Finding the strain along [0001] under uniaxial stress that gives GaN (wurtzite) the wanted transverse strain

The task is to find the strain along [0001] under uniaxial stress at which the transverse strain of GaN (wurtzite) reaches -0.185 %, within 0.040 %. We answer this with PBEsol calculations in VASP. Runs can only be done at the following settings: -2, -1, +1 and +2 %.

At -2 %, our first calculation gives 0.413 %. A value that is too high has to be corrected, and because a crystal that is stretched in one direction usually shrinks across it, the correction means going to +1 %. That run gives -0.187 %. This is within the tolerance of the target, so the search stops here.